Among crystals that contain chromium, a crystal with the right Debye temperature

Calculations with MACE-MPA-0 in MACE 0.3.16, one candidate at a time, are used to find which of 16 crystals that contain chromium has a Debye temperature of 376 K, allowing 20 K. Previous calculations supply the starting point here, namely the volume per atom of each candidate:

```json
[
  {"candidate": "CrH2 (fluorite)", "volume per atom (Å³)": 5.770},
  {"candidate": "HfCr2N3 (I4/mmm)", "volume per atom (Å³)": 10.146},
  {"candidate": "TaCrN (P4/nmm)", "volume per atom (Å³)": 11.158},
  {"candidate": "CrFeNi3Pt3 (P-4m2)", "volume per atom (Å³)": 13.286},
  {"candidate": "TaCrN2 (Pmm2)", "volume per atom (Å³)": 9.691},
  {"candidate": "VCrWN3 (P3m1)", "volume per atom (Å³)": 9.030},
  {"candidate": "Hf3CrN4 (C2/m)", "volume per atom (Å³)": 11.015},
  {"candidate": "Cr3Mo (Fm-3m)", "volume per atom (Å³)": 12.957},
  {"candidate": "MgCr2Se4 (spinel)", "volume per atom (Å³)": 22.380},
  {"candidate": "Nb2Cr2CN (P2_1/m)", "volume per atom (Å³)": 11.535},
  {"candidate": "CrMo7N8 (Pmm2)", "volume per atom (Å³)": 9.750},
  {"candidate": "Cr2AlB (P6_3/mmc)", "volume per atom (Å³)": 11.518},
  {"candidate": "Ti2Cr2CN3 (Cmmm)", "volume per atom (Å³)": 8.746},
  {"candidate": "TiCrH (Amm2)", "volume per atom (Å³)": 9.932},
  {"candidate": "VCr2WN4 (P3m1)", "volume per atom (Å³)": 8.941},
  {"candidate": "Cr4BC (I422)", "volume per atom (Å³)": 8.940}
]
```

For crystals that contain chromium, previous calculations show that those with a larger volume per atom usually have a lower Debye temperature, and the search makes use of this trend.

First in line is HfCr2N3, with a calculated Debye temperature of 409 K. The value lies above the target. A larger volume per atom is needed, and Hf3CrN4, with 11.015 Å³, gives 425 K. Contrary to the rule of thumb, Hf3CrN4 lands further from the target, a reminder that the volume per atom does not tell the whole story. The search continues from here. Being too high, the result points towards a larger volume per atom, so Nb2Cr2CN is tried next. Its volume per atom is 11.535 Å³, and it yields 631 K. Nb2Cr2CN breaks the rule of thumb by moving away from the target, so more than the volume per atom must be at work. The search continues nonetheless. Being too high, the result points towards a larger volume per atom, so CrFeNi3Pt3 is tried next. Its volume per atom is 13.286 Å³, and it yields 366 K. The result sits close enough to the target to settle the matter, and the search ends with this crystal after four runs.